The task is to find a crystal with a band gap of 5.25 eV, within 0.40 eV, among 11 crystals that contain beryllium. Each candidate is calculated separately with G0W0@PBE in VASP. A separate relaxation with PBEsol supplied the crystal structures.

For each candidate, the mean atomic mass is known in advance, as listed below.

```
candidate  structure  mean atomic mass (u)
MgBeHgS3        P3m1                 55.01
KBeSb       P6_3/mmc                 56.62
ZnBeHgTe3       P3m1                109.63
BeWO4          F-43m                 42.81
ZnBeCdTe3       P3m1                 94.93
BeS         wurtzite                 20.54
BeF2          P3_121                 15.67
BeTeO4           I-4                 33.43
Be3Te2S           Cc                 52.38
BeGeP2         I-42d                 35.90
BeO         wurtzite                 12.51
```

Among crystals that contain beryllium, a higher mean atomic mass has in earlier results mostly gone together with a smaller band gap. The search draws on this tendency.

We begin with ZnBeCdTe3, which gives 2.12 eV.

Since the value is too low, the next candidate should have a lower mean atomic mass. For MgBeHgS3 (55.01 u), the result is 2.14 eV.

The next candidate, BeGeP2, has a lower mean atomic mass of 35.90 u, since the last result was too low. It gives 1.55 eV.

The result for BeGeP2 moved away from the target, against the rule of thumb. The mean atomic mass is evidently not all that counts. The search continues. The next candidate, BeO, has a lower mean atomic mass of 12.51 u, since the last result was too low. It gives 10.38 eV.

Through the two latest results we draw a straight line, which meets the target near a mean atomic mass of 26.10 u. We take BeS, with 20.54 u, and obtain 5.03 eV.

This value is close enough to the target of 5.25 eV. The search among the crystals ends here.